Here is how I searched 11 cadmium-doped crystals for a substitution energy of 3.8 eV, within 0.2 eV. The runs used PBEsol in the unnamed plane-wave code, one candidate at a time. Here is the distance to the site's neighbours of each candidate from earlier calculations.

| candidate | crystal structure | defect | mean distance to neighbours (Å) |
|---|---|---|---|
| Zn2GaNO2 | Cmc2_1 | Cd-doped, cell of 36 atoms | 2.15 |
| MgAl2Cu | Cmcm | Cd-doped, cell of 48 atoms | 2.99 |
| Ag2HgSnTe2Se2 | Fmm2 | Cd-doped, cell of 32 atoms | 2.75 |
| MgCu2GeTe4 | I-42m | Cd-doped, cell of 32 atoms | 2.79 |
| Ga2InN3 | Cm | Cd-doped, cell of 24 atoms | 2.18 |
| La2O3 | P-3m1 | Cd-doped, cell of 45 atoms | 2.63 |
| YGaO3 | Pnma | Cd-doped, cell of 40 atoms | 2.16 |
| AlGa3As2P2 | Cm | Cd-doped, cell of 32 atoms | 2.55 |
| Mg2ZnO3 | P-3m1 | Cd-doped, cell of 36 atoms | 2.21 |
| Lu3GaO6 | R-3 | Cd-doped, cell of 40 atoms | 2.19 |
| MgIn7 | Fm-3m | Cd-doped, cell of 32 atoms | 3.28 |

For cadmium-doped crystals, earlier results show a clear trend. A larger distance to the site's neighbours usually means a lower substitution energy. So I picked candidates with that in mind.

The first candidate was Cd-doped Ga2InN3. Its substitution energy came out at 2.0 eV. The value was too low, so the next candidate needed a smaller distance to the site's neighbours. Cd-doped Zn2GaNO2 has 2.15 Å. Its result was 3.9 eV. That matches 3.8 eV within the tolerance. This is the one. It took two runs.